For Ta3Nb3Ge2 (R32), the uniaxial stress should reach 1.128 GPa, give or take 0.200 GPa. The setting varied is the strain along [0001] under uniaxial stress, and each run uses PET-OMAD-S in UPET. Runs are available only at the following settings: -1.5, -0.75, +0.75 and +1.5 %.

The first run, at −1.5 %, gives −2.356 GPa. So far the result is too low. It is known that more stretching needs more tensile stress, which points the search toward +0.75 %. That run gives 1.178 GPa. That is within the tolerance, so the search ends here.